Finding the share of Pt replaced by Ir at which PdPtGe (Pm) reaches a target density

Which share of Pt replaced by Ir gives PdPtGe (Pm) a density of 13.177 g/cm³, allowing 0.008 g/cm³? The answer comes from calculations with PET-OMat-S, run in UPET. Runs can only be done at 0, 33.3, 66.7 and 100 %. Nothing in between is available.

Starting at 33.3 %, the calculation returns 13.226 g/cm³.

The value is above the target. To find the direction, a second run is made at 0 %, giving 13.179 g/cm³. This meets the tolerance, which ends the search after two runs.